# Searching crystals of space group C2/m for a target band gap

Here we go through 13 crystals of space group C2/m, calculating the band gap of one at a time with LDA in CP2K, until one reaches 3.469 eV within 0.080 eV. From earlier calculations, the candidates have the following volumes per atom.

```
candidate	volume per atom (Å³)
Mg3Te2Se	23.95
ScIn2Cu3O6	13.08
In2O3	12.99
CdSn3O4	15.59
ZrSnS4	21.37
MoSeS	18.38
Si4Sn	21.85
AsPTe3	26.15
Bi	31.81
Al3Cu	14.25
ScAlCu2O4	10.96
Bi4BrNO4	17.65
SnH4N2F2	8.69
```

For crystals of space group C2/m, earlier results suggest that as the volume per atom rises, the band gap tends to fall. That helps in choosing which candidate to try.

For ScAlCu2O4, the first candidate, the band gap is 2.030 eV. This is too low, so we go to a crystal with a smaller volume per atom: SnH4N2F2, whose volume per atom is 8.69 Å³. It gives 3.418 eV. The search ends here, since this crystal is the one sought.